The question was at which biaxial strain in the (0001) plane the band gap of ScGa2InO6 (R3) comes to 5.314 eV, within 0.020 eV. I answered it by calculations with PBE0 in VASP. All structures had first been relaxed with r2SCAN, and the calculations were made on those. Runs are possible only at the following settings: -1.5, -0.75, 0, +0.75 and +1.5 %.

The starting point was +1.5 %, where the result was 4.976 eV. +0.75 % was tried next, because the first run, made at the end of the range of settings, gave a value that was too low and left candidates on one side only. It gave 5.097 eV. A linear estimate from the last two runs places the target at about −0.60 %. I ran the nearest available setting, −0.75 %, and obtained 5.301 eV. As this is within the tolerance, no further runs were needed. The search took three runs in total.